# Finding the biaxial strain in the (0001) plane that gives SrGaSiH (P3m1) the wanted mean nearest-neighbour distance

At which biaxial strain in the (0001) plane does the mean nearest-neighbour distance of SrGaSiH (P3m1) reach 2.0907 Å, within 0.0020 Å? We answer this with r2SCAN+D3(BJ) calculations in GPAW. We can run the calculations only at -2, -1, 0, +1 and +2 %.

We begin with 0 %, which gives 2.1097 Å.

The current value is too high. Physics tells us that stretching a crystal usually moves its atoms apart. On that basis we pick −2 % next and get 2.0912 Å.

This lies within the tolerance, so the search stops here after two runs.